At which strain along [100] under uniaxial stress does the mean nearest-neighbour distance of Y2Sc4InN7 (Cm) reach 2.2176 Å, within 0.0010 Å? Calculations with LDA in VASP answer this. Settings other than -2.25, -1.5, -0.75 and 0 % are not available.

The first run, at -0.75 %, gives 2.2258 Å. Because stretching a crystal usually moves its atoms apart, a value that is too high calls for a move to -2.25 %. That setting gives 2.2067 Å.

A linear estimate from the last two runs puts the target near -1.39 %. The closest setting available is -1.5 %, which gives 2.2172 Å. The result is within the tolerance, so the search stops here, after three runs.

The runs above are tabulated in the order made.

| strain (%) | mean nearest-neighbour distance (Å) |
|---|---|
| -0.75 | 2.2258 |
| -2.25 | 2.2067 |
| -1.5 | 2.2172 |